The task: find the pressure at which TaW2Mo2C5 (P3m1) has a change in volume per atom of -0.841 %, to within 0.060 %. We compute with PBE in the unnamed code. Runs are possible at 1.5, 3, 4.5 and 6 GPa, and at no other setting.

At 6 GPa, the first calculation yields -1.653 %.

Since the first run sits at the end of the range and falls short, the next step goes the only way left. We try 4.5 GPa and obtain -1.253 %.

The linear estimate from the last two runs points to about 3.0 GPa. We run at 3 GPa, the closest available setting, and obtain -0.844 %.

This matches the target -0.841 % within the tolerance, so no further run is needed. The search uses three runs.

Here are all the runs from the steps above, listed in the order in which they run.

| pressure (GPa) | change in volume (%) |
|---|---|
| 6 | -1.653 |
| 4.5 | -1.253 |
| 3 | -0.844 |